The runs below seek the strain along [0001] under uniaxial stress at which InAlN2 (P3m1) has a minimum direct gap of 0.79 eV, within 0.01 eV. All of them were carried out with PBE in VASP 6.6.1. The settings available for runs are 0, +1, +2 and +3 %, and each run uses exactly one of them.

The first run, at +2 %, gives 0.70 eV.

The result is too low, but one run cannot show which way the setting should change, so the next calculation is done at 0 %. It gives 0.88 eV.

A linear estimate from the last two runs places the target near +1.0 %, so the next run is made at the nearest available setting, +1 %. It yields 0.79 eV.

This is within the tolerance of the target, so the search ended here after three runs.

The table below lists every run described above in the order in which it was carried out.

| strain (%) | minimum direct gap (eV) |
|---|---|
| 2 | 0.70 |
| 0 | 0.88 |
| 1 | 0.79 |